This record addresses the following question: which of 13 crystals that contain bromine has a band gap of 3.85 eV, within 0.20 eV? The band gap is calculated for one candidate at a time with AM05 in SIESTA.

The formation energy of each candidate is known from earlier calculations and is listed below.

```json
[
  {"candidate": "CaSbBr (Fdd2)", "formation energy (eV/atom)": -0.90},
  {"candidate": "RbCaIBr2 (Pmma)", "formation energy (eV/atom)": -2.09},
  {"candidate": "AuSbAsBr (R3m)", "formation energy (eV/atom)": 0.05},
  {"candidate": "CsPbIBr2 (P4/mmm)", "formation energy (eV/atom)": -1.40},
  {"candidate": "ScV2BrN2 (P-6m2)", "formation energy (eV/atom)": -1.11},
  {"candidate": "KBaI2Br (P4/mmm)", "formation energy (eV/atom)": -1.88},
  {"candidate": "K2FeCuBr6 (P4/mmm)", "formation energy (eV/atom)": -1.02},
  {"candidate": "Mg4IBr7 (Cm)", "formation energy (eV/atom)": -1.46},
  {"candidate": "Cs4I3Br (Im-3m)", "formation energy (eV/atom)": -1.91},
  {"candidate": "CsRbCd2Br6 (Fm-3m)", "formation energy (eV/atom)": -1.35},
  {"candidate": "RbAu3PBr (P3m1)", "formation energy (eV/atom)": -0.23},
  {"candidate": "Rb2Au6P2IBr (P3m1)", "formation energy (eV/atom)": -0.21},
  {"candidate": "CsLi3Br4 (Pm-3m)", "formation energy (eV/atom)": -1.51}
]
```

In earlier results for crystals that contain bromine, the band gap was mostly smaller when the formation energy was higher. This tendency is used to select among the candidates.

The first candidate is AuSbAsBr, with a band gap of 0.00 eV.

This result is too low. A crystal with a lower formation energy is therefore next. This is Mg4IBr7, with a formation energy of −1.46 eV/atom. It gives 2.84 eV.

The straight line through the two most recent results reaches the target at a formation energy of about −2.00 eV/atom. RbCaIBr2, whose formation energy of −2.09 eV/atom is nearest, yields 3.77 eV.

This value lies within the tolerance, which identifies the crystal sought. The search stops after three runs.